This section looks for the biaxial strain in the plane normal to [001] that gives BAs (zinc blende) a volume per atom of 13.33 Å³, within 0.04 Å³. All runs use PBEsol in the unnamed code. Calculations are available only at -3, -2.5, -2, -1.5, -1, -0.5, 0, +0.5, +1, +1.5, +2, +2.5 and +3 %.

At 0 %, the first run gives 13.55 Å³.
A result that is too high calls for a change of setting. The change is chosen because stretching a crystal usually gives it more volume. -2 % is taken next. It yields 13.15 Å³.
By a straight line through the last two results, the target lies at about -1.10 %. Of the available settings, -1 % is nearest. It yields 13.35 Å³.
The target of 13.33 Å³ is reached within the tolerance. The search ends after three runs.